The target is a formation energy of −3.06 eV/atom, within 0.10 eV/atom, among 12 crystals that contain scandium. Each candidate is calculated in turn with r2SCAN, using GPAW. The table lists the candidates with their known mean atomic masses.

| candidate | mean atomic mass (u) |
|---|---|
| ScCdCuO3 (P3m1) | 44.82 |
| Y3Sc2InN6 (Cm) | 46.29 |
| Sc2Al2InN5 (C2/c) | 32.87 |
| YSc2N3 (P2/m) | 36.81 |
| KScHf2O6 (Amm2) | 53.70 |
| MgScAu6 (P-6m2) | 156.39 |
| ScAgTeS (I2_12_12_1) | 78.12 |
| MgScGa (half-Heusler) | 46.33 |
| ScCuS2 (P3m1) | 43.16 |
| ScInAu2 (Heusler) | 138.43 |
| Sc2TiFeO6 (Amm2) | 28.96 |
| LuScSiGeO7 (P1) | 39.33 |

Within crystals that contain scandium, earlier results link a higher mean atomic mass to a higher formation energy in most cases, which guides the choice of candidates.

Starting with ScCuS2 gives −1.53 eV/atom. Too high a value calls for a lower mean atomic mass. The candidate Sc2TiFeO6, with 28.96 u, is calculated next and gives −3.03 eV/atom. Here the crystal that was looked for is found, and no further candidates are needed.